Which of 11 films that contain selenium has an ionisation energy of 4.537 eV, within 0.060 eV? The ionisation energy is calculated with r2SCAN in GPAW, one candidate at a time. Earlier calculations already give the band gap of every candidate. Listed below.

| candidate | crystal structure | film | band gap (eV) |
|---|---|---|---|
| ZnHgTeSe(11-20) | P3m1 | 4.3 Å | 2.31 |
| Pb2TeSe(110) | P4mm | 6.3 Å | 1.33 |
| Li2Se(110) | antifluorite | 12.8 Å | 3.71 |
| Tl3AsSe2S(010) | Cm | 4.8 Å | 2.22 |
| Bi2SeO2(101) | I4/mmm | 3.7 Å | 1.91 |
| NaCuSe(100) | P4/nmm | 8.1 Å | 0.67 |
| Pb3TeSe2(001) | Immm | 19.8 Å | 0.52 |
| Pb6Te5Se(10-10) | P-3m1 | 11.7 Å | 0.71 |
| ZnHgSe2(11-20) | R3m | 8.3 Å | 1.45 |
| InAgSe2(11-20) | R-3m | 3.9 Å | 2.74 |
| Cd5Se2S3(010) | Cm | 6.3 Å | 2.00 |

Earlier results for films that contain selenium show that those with a larger band gap mostly have a higher ionisation energy. Used this to choose the next candidate.

For ZnHgTeSe(11-20), taken first, the calculated ionisation energy is 5.877 eV. Since the last result is too high, tried Pb6Te5Se(10-10) (a smaller band gap, 0.71 eV) and got 4.780 eV. Too high, so next a crystal with a smaller band gap: Pb3TeSe2(001) (band gap 0.52 eV), which gives 4.558 eV. Match found: this is the crystal that was looked for. Search closed.